## Identification of a crystal with a target longitudinal speed of sound among crystals that contain palladium

The aim was to find which of 11 crystals that contain palladium has a longitudinal speed of sound of 4.1 km/s to within 0.1 km/s. Candidates were calculated one after another with UPET at the PET-OMat-S level. For each candidate, the mean atomic mass is already known and is given in the table below.

```
candidate	structure	mean atomic mass (u)
PdRuSi4	R-3m	53
CoPdSi2	P4/mmm	55
MnCoPd3Pt3	P-4m2	127
Pd4Se7S	R3	84
Co5Pd3	C2/m	77
Co2PdIrSi4	Pm	66
Pd5Pb3	Pbam	144
CoPdPt	Imm2	120
Co3PdSi4	R3	49
Cu5PdSn2	Pmm2	83
FeCo2Pd	P4mm	70
```

For crystals that contain palladium, earlier results indicate that the longitudinal speed of sound is mostly lower when the mean atomic mass is higher. This relation was applied in selecting the candidates. The search was started with CoPdSi2, giving 5.2 km/s. The result lay above the target. Accordingly, a candidate with a higher mean atomic mass was selected, namely Pd4Se7S (84 u), which gave 3.7 km/s. According to a linear estimate, the target corresponded to a mean atomic mass of about 76 u. The next candidate was Co5Pd3 (77 u), which gave 5.2 km/s. A straight line through the last two results put the target at a mean atomic mass of about 82 u. Of the candidates left, Cu5PdSn2 came nearest, at 83 u, and gave 4.1 km/s. This crystal matches the target of 4.1 km/s within the tolerance and was accordingly taken as the result of the search.